Suppose we need a crystal with a minimum direct gap of 3.81 eV, within 0.08 eV, from a set of 11 crystals that contain silver. Calculations with HSE06@PBE in GPAW are done for one candidate after another. The geometries used here come from an earlier relaxation with PBEsol. For each candidate, the mean atomic mass is known in advance, as listed here.

<table>
<tr><th>candidate</th><th>mean atomic mass (u)</th></tr>
<tr><td>AlGaAg2O4 (Pc)</td><td>47.1</td></tr>
<tr><td>AlAgPt3O8 (R3m)</td><td>65.2</td></tr>
<tr><td>NbAgS3 (R3c)</td><td>59.4</td></tr>
<tr><td>TaAgS3 (R3c)</td><td>77.0</td></tr>
<tr><td>K5AgSe3 (P-62m)</td><td>60.0</td></tr>
<tr><td>Ag6SbPS6 (R3)</td><td>70.9</td></tr>
<tr><td>Na2TlAgO2 (I4mm)</td><td>65.0</td></tr>
<tr><td>AgNbO3 (Cmcm)</td><td>49.8</td></tr>
<tr><td>NaNb2AgO6 (R3)</td><td>41.3</td></tr>
<tr><td>K4AgAuSbAs (Cm)</td><td>82.2</td></tr>
<tr><td>K2InAgF6 (Fm-3m)</td><td>41.5</td></tr>
</table>

Earlier results for crystals that contain silver show that those with a higher mean atomic mass mostly have a smaller minimum direct gap. This guides the choice of the next candidate.

Starting with K4AgAuSbAs, we obtain 1.77 eV. This is too low, so we turn to a crystal with a lower mean atomic mass: AgNbO3, with 49.8 u. It gives 2.90 eV. Since the result is too low, we move to NaNb2AgO6, whose mean atomic mass of 41.3 u is lower. Its result is 4.05 eV. A linear estimate from the last two results suggests a mean atomic mass near 43.1 u. The closest remaining candidate is K2InAgF6, at 41.5 u, which yields 3.40 eV. Here the search comes to an end without success. According to the guiding rule and the values computed so far, the wanted crystal should have a mean atomic mass from 41.3 u to 41.5 u, but no untried candidate lies in that range. The nearest result was that of NaNb2AgO6, 4.05 eV.